We search 10 films that contain selenium for one with an ionisation energy of 5.6 eV, within 0.1 eV, and calculate the ionisation energy with PBE0@PBE in GPAW for one candidate at a time. A relaxation with r2SCAN provides the crystal structures for these calculations.

For each candidate, the band gap is already known from earlier calculations:

| candidate | crystal structure | film | band gap (eV) |
|---|---|---|---|
| Zn5SeS4(100) | Imm2 | 3.8 Å | 4.630 |
| Ga2SeS(100) | Pmn2_1 | 9.3 Å | 2.522 |
| MgCdSeS(11-20) | P3m1 | 12.5 Å | 3.442 |
| Zn2CdSe3(11-20) | P3m1 | 8.2 Å | 3.278 |
| Mg3Se2S(11-20) | P3m1 | 6.2 Å | 4.382 |
| Mg3SnPb2Se6(010) | C2/m | 18.5 Å | 1.490 |
| CaSe(110) | rock salt | 10.4 Å | 3.519 |
| Mg5Te3Se2(100) | C2/m | 9.2 Å | 3.018 |
| Zn2BeSeS2(010) | Imm2 | 16.7 Å | 4.423 |
| Al2Se3(010) | Cc | 13.4 Å | 3.601 |

The choice follows a trend from earlier results for films that contain selenium: where the band gap is larger, the ionisation energy is mostly higher.

The search begins with Mg3Se2S(11-20). Its ionisation energy is 7.0 eV. The last value lies above the target, so the next candidate needs a smaller band gap. We choose Mg5Te3Se2(100) (3.018 eV), which gives 6.1 eV. The linear estimate through the last two points is a band gap of 2.260 eV. The nearest candidate still open is Ga2SeS(100), with 2.522 eV. The result is 6.0 eV. Too high. We therefore turn to Mg3SnPb2Se6(010), whose band gap is smaller at 1.490 eV, and obtain 4.6 eV. After four runs, the search stops here. The results point to a band gap between 1.490 eV and 2.522 eV for the wanted crystal, yet no untried candidate lies in that interval. The nearest value comes from Ga2SeS(100), with 6.0 eV.